### The density of Mg3ZnO4 (P3m1) as a function of biaxial strain in the (11-20) plane

At which biaxial strain in the (11-20) plane does Mg3ZnO4 (P3m1) reach a density of 3.58 g/cm³, within 0.01 g/cm³? We answer this with PBEsol calculations in GPAW. Any run has to use one of -3, -1.5, 0, +1.5 and +3 %.

First, at 0 %: 3.53 g/cm³. Next comes -3 %, chosen because stretching a crystal usually lowers its density and the value so far is too low. This run gives 3.63 g/cm³. From a straight line through the two latest results, the target should lie near -1.5 %. The closest setting, -1.5 %, gives 3.58 g/cm³. This lies within the tolerance of the target, so the search ends after three runs.